Which of 9 crystals that contain cadmium reaches a density of 6.82 g/cm³, within 0.07 g/cm³? We answer this with Stillinger-Weber in LAMMPS 22 Jul 2025, calculating one candidate at a time. We already know the mean atomic mass of every candidate, as the following table shows.

```
candidate	mean atomic mass (u)
Cd4Hg4Te6SeS (Pmm2)	133
Cd4HgSe4S (R3m)	100
Cd3Hg2Te3Se2 (R3m)	128
Cd6SeS5 (P3m1)	76
ZnCd6Te6S (Cm)	110
Cd4Te3Se (Pm)	114
ZnCd4HgSe5S (P1)	95
CdS (P6_3mc)	72
Cd4TeSe3 (Cm)	102
```

Among crystals that contain cadmium, a higher mean atomic mass mostly goes with a higher density, according to earlier results. The search uses this to pick candidates. Cd4Te3Se comes first and gives a density of 5.85 g/cm³. To raise the value, the next candidate is Cd4Hg4Te6SeS, with a higher mean atomic mass of 133 u. It gives 6.95 g/cm³. A straight line through the last two results puts the target at a mean atomic mass of about 131 u. Among the remaining candidates, Cd3Hg2Te3Se2 comes nearest (128 u), and it gives 6.77 g/cm³. This crystal meets the target, and the search ends.